Among 12 crystals of space group P4/mmm, we want one whose shear modulus is 149 GPa, within 3 GPa. The shear modulus is calculated for each candidate in turn, with PET-OMat-S in UPET. For each candidate, the mean nearest-neighbour distance from earlier calculations is listed below.

| candidate | mean nearest-neighbour distance (Å) |
|---|---|
| Al3Cu2Ru | 2.58 |
| MnCd2 | 2.80 |
| In4CuPd | 2.78 |
| Al9CuAg2 | 2.81 |
| Na4Ca2CS2 | 2.61 |
| NbMo3 | 2.77 |
| MnFe5CoNi | 2.45 |
| ZrHfNbCN2 | 2.24 |
| Fe5Ni4Pt | 2.52 |
| NiPt | 2.64 |
| Al4CuRu | 2.52 |
| TaRu | 2.76 |

Earlier work on crystals of space group P4/mmm gives a useful rule of thumb: larger mean nearest-neighbour distance, mostly lower shear modulus. That is what steers the next pick.

First up is Al4CuRu, with a shear modulus of 51 GPa.

The result is below target, so a smaller mean nearest-neighbour distance is called for. ZrHfNbCN2 has 2.24 Å and comes out at 147 GPa.

The search is done, since this crystal is the match. Total: two runs.